The work function of films with (100) faces that contain silicon and the search for a target value

For 12 films with (100) faces that contain silicon, a work function of 4.8 eV is sought, within 0.1 eV. One candidate at a time is calculated, using PBE in the unnamed code.

Values of mean nearest-neighbour distance from earlier calculations are available for all candidates. They are shown here.

```
candidate,crystal structure,film,mean nearest-neighbour distance (Å)
Ni3IrSi2Ge2(100),I4mm,11.6 Å,2.3882
CoNi2Si6(100),Immm,5.7 Å,2.3169
Zr2TiVSi4(100),–,"8 Å, V at the surface",2.4954
VW2MoSi8(100),–,"9 Å, V at the surface",2.5450
LaNiSi(100),I4_1md,8.4 Å,2.5401
NiRuSiSn(100),Pmn2_1,5.5 Å,2.3582
TiCo3Ir3Si3Ge2(100),–,"14 Å, Ti at the surface",2.3705
LaNi2SiSn(100),I4mm,8.5 Å,2.4359
IrSi(100),–,"8 Å, Si at the surface",2.3888
Pt6Si3GeSn2(100),–,"8 Å, Sn at the surface",2.4910
HfCoNiSi2(100),I-4m2,5.6 Å,2.3364
Co2NiSi6(100),I4/mmm,7.6 Å,2.3141
```

For films with (100) faces that contain silicon, earlier results indicate that a larger mean nearest-neighbour distance mostly goes with a smaller work function. The candidates are chosen with this in mind. The first choice is LaNi2SiSn(100), with a result of 3.8 eV. Too low a value is found. Next comes Co2NiSi6(100), whose mean nearest-neighbour distance is smaller, at 2.3141 Å. The result is 5.0 eV. From a straight line through the last two results, about 2.3344 Å is expected for the mean nearest-neighbour distance. HfCoNiSi2(100) is nearest among those left, with 2.3364 Å. It gives 4.6 eV. The target is placed at a mean nearest-neighbour distance of about 2.3252 Å by a straight line. The nearest candidate left is CoNi2Si6(100), with 2.3169 Å. It gives 4.9 eV. The target is met by CoNi2Si6(100), with 4.9 eV. In all, four runs were made.